# Finding the thickness of a film with (110) faces that gives CdGeAs2 (I-42d) a target minimum direct gap

At what thickness of a film with (110) faces does the minimum direct gap of CdGeAs2 (I-42d) come to 1.028 eV, within 0.020 eV? To find out, we ran LDA calculations in CP2K at several settings. Because runs can only be done at 4.2, 8.4, 12.6 and 16.8 Å, the question has to be settled at one of these settings.

The first run, at 16.8 Å, gives 0.591 eV. The first run used the setting at the very end of the range, and its result came out too low. That leaves only the settings on one side of it, so the next run used 12.6 Å, which gave 0.761 eV. The value changed the right way but fell short, so we push on to 4.2 Å, which yields 1.018 eV. With that, the result sits within the tolerance of the target, and the search closes after three runs.